Which biaxial strain in the (001) plane gives Li2O (antifluorite) a lattice thermal conductivity at 300 K of 22.54 W/(m K), within 0.60 W/(m K)? To find out, we ran PET-OMAD-S calculations in UPET 0.3.1 at several settings. Only the settings -3, -2, -1 and 0 % were available for the runs.

The first run, at 0 %, gives 17.88 W/(m K).

The starting setting was at one end of the range, and the value it produced is too low. This leaves only settings on one side to try. We therefore continue with −2 %, which yields 24.03 W/(m K).

Since the results at −2 % and 0 % bracket the target, we try −1 %, which lies in between, and obtain 20.90 W/(m K).

The target of 22.54 W/(m K) lies between the results for −2 % and −1 %. These are neighbouring settings, and neither is within the tolerance, so the search stops without a match. Of the two, −2 % is closer, at 24.03 W/(m K). Drawing a straight line between the results, the target would be reached at about −1.5 %.